A prescribed energy above the undeformed crystal for AlRu (CsCl type) and the uniaxial strain along z required to reach it

The uniaxial strain along z at which the energy above the undeformed crystal of AlRu (CsCl type) attains 9.3 meV/atom, to within 0.7 meV/atom, is to be determined. For this purpose, calculations are carried out with r2SCAN using the unnamed plane-wave code. The settings open to calculation are restricted to -3, -2.5, -2, -1.5, -1 and -0.5 %.

At -1 %, the first run yields 1.5 meV/atom.
The value obtained so far is too low. Since the energy rises as the crystal is deformed further, the next run is made at -1.5 %, which gives 3.4 meV/atom.
The last step went in the right direction but not far enough, so the next run is made at -2 %. It gives 6.0 meV/atom.
A further step in the same direction is needed, and the run at -2.5 % gives 9.5 meV/atom.
With this result the target of 9.3 meV/atom is reached within the tolerance, and the search is ended.